The question here is which of 12 crystals that contain arsenic reaches an effective hole mass of 0.272 mₑ, within 0.020 mₑ. Candidates are calculated one after the other with PBE+D3(BJ), using CP2K 2026.2. Structural relaxation was done beforehand with PBEsol, and the values here were calculated on those structures.

The table below lists the band gap of each candidate, taken from earlier calculations.

```
candidate          band gap (eV)
B4SbAs2P (P-42m)           0.958
AlGa8InAs10 (P-4)          0.407
Ga3In3AsP5 (Cm)            0.449
Al4GaAs5 (I-4)             1.534
Al4GaAs2P3 (P1)            1.590
Al4GaAsP4 (I-4)            1.646
Cs4Si2AsP3 (Cm)            1.179
GaAl3As4 (Cc)              1.360
Cs4Si2As3P (Cm)            1.081
Al6GaInAs8 (P1)            1.261
Al2GaSb2As (Imm2)          0.574
Cd2As2O7 (C2/m)            1.652
```

Within crystals that contain arsenic, previous results show a link between the two properties: a larger band gap mostly means a larger effective hole mass. The next candidate is chosen with this in mind.

For the first candidate, Al6GaInAs8, the calculation gives 0.196 mₑ. The last result is too low, so a crystal with a larger band gap is next: GaAl3As4, whose band gap is 1.360 eV. It gives 0.195 mₑ. Contrary to the rule of thumb, GaAl3As4 moved the result away from the target. The band gap alone does not decide the outcome, and the search goes on. To bring the result up, the search picks a crystal with a larger band gap: Al4GaAs5 (1.534 eV). It gives 0.211 mₑ. Too low, so the next choice is Al4GaAs2P3, whose band gap is larger (1.590 eV). The result is 0.283 mₑ. It matches the target of 0.272 mₑ, so the search ends here.